The task here is to find the biaxial strain in the (001) plane at which Be4I5Br3 (P1) has a volume per atom of 30.73 Å³, allowing 0.03 Å³ either way. The calculations use PBE+D3(BJ) in VASP. I can only run the calculation at the following settings: -1.5, -1, -0.5 and 0 %.

At −0.5 % the calculation gives 30.92 Å³.

My result is too high at this point. Since stretching a crystal usually gives it more volume, the next setting should be −1 %. It gives 30.73 Å³. This is within the tolerance, so the search ends here.